Aim: to find the strain along [001] under uniaxial stress at which the mean nearest-neighbour distance of ScInN2 (P4/mmm) reaches 2.2570 Å, within 0.0006 Å. Method: LDA calculations in VASP. The available settings are limited to -1, -0.5, 0, +0.5 and +1 %, and each run uses one of these.

First setting: 0 %. Result: 2.2583 Å. With the result above the target and only one point available, a probe at +1 % follows and yields 2.2524 Å. The target is bracketed by the runs at 0 % and +1 %. A run at +0.5 %, inside that range, gives 2.2553 Å. At this point the search stops without success. The results for the adjacent settings 0 % and +0.5 % lie on either side of the target of 2.2570 Å, but neither is within the tolerance. Setting 0 % is the closer, with 2.2583 Å. Drawing a straight line between the two results gives about +0.22 % for the target.